We search 13 crystals that contain gallium for a formation energy of -0.1452 eV/atom, within 0.0100 eV/atom. Each candidate needs its own calculation. These use PET-OMat-S in UPET 0.3.1. We start from known values. The table shows the mean nearest-neighbour distance of each candidate, taken from earlier calculations.

```
candidate	structure	mean nearest-neighbour distance (Å)
AlGaCu2S4	I-4	2.29
Al2GaIn5P8	Amm2	2.45
GaSb2AsP2	Imm2	2.58
AlGa3As2P2	Pm	2.41
AlGa6Sb7	R3m	2.69
Ga3SbP2	P3m1	2.43
Ga7Sb4P3	Imm2	2.54
Ga7SbAs6	I-4m2	2.51
Mn2GaInNi4	R-3m	2.48
Ga4PN3	P3m1	2.02
CeGa2Co2	I4/mmm	2.53
Ga6As4PN	Pmm2	2.29
Al2Ga3In3As8	Pm	2.52
```

We know something about crystals that contain gallium from earlier results. Their mean nearest-neighbour distance and formation energy mostly rise together. So a candidate with a larger mean nearest-neighbour distance likely has a higher formation energy.

We begin with Mn2GaInNi4, which gives -0.1996 eV/atom.

The last result is too low. We therefore try CeGa2Co2, whose mean nearest-neighbour distance of 2.53 Å is larger. This gives -0.3759 eV/atom.

CeGa2Co2 did not behave as the rule of thumb predicts. Its result moved away from the target. The mean nearest-neighbour distance is only a rough guide. We go on. We are below the target. Next is AlGa6Sb7, with a larger mean nearest-neighbour distance of 2.69 Å. Its result is -0.1420 eV/atom.

The result is close enough to the target. This crystal is the answer.